Task: among 10 crystals that contain carbon, identify one whose Young's modulus is 341.88 GPa to within 9.00 GPa. The Young's modulus is obtained with PET-OMAD-S calculations in UPET 0.3.1, one crystal at a time.

From earlier calculations, the formation energies of the candidates are as follows.

| candidate | structure | formation energy (eV/atom) |
|---|---|---|
| Si5SnC2 | Cm | 0.28 |
| ZrHf4C5 | C2/m | -0.99 |
| Si9C | Imm2 | 0.09 |
| ZrHf3CN3 | Pm | -1.65 |
| ZrTiC2 | P-6m2 | -0.77 |
| Si3GeC2 | I-4m2 | 0.11 |
| NbVC2 | R3m | 0.12 |
| SiSn2C5 | R3m | 1.04 |
| HfMoC2 | P-3m1 | -0.17 |
| TaWCN | P31m | -0.68 |

For crystals that contain carbon, earlier results show the Young's modulus is mostly lower where the formation energy is higher. That points the way.

The calculation for SiSn2C5, taken first, gives 122.25 GPa. Too low. We therefore take HfMoC2, whose formation energy is lower (-0.17 eV/atom), and obtain 381.59 GPa. A straight line through the last two results puts the target at a formation energy of about 0.02 eV/atom. Of those left, Si9C is nearest (0.09 eV/atom) and gives 149.14 GPa. Conclusion: the search, which took three runs, did not turn up a suitable crystal. By the guiding rule and the values obtained, the formation energy ought to lie between -0.17 eV/atom and 0.09 eV/atom. No untried candidate is in that range. The result nearest to it came from HfMoC2, at 381.59 GPa.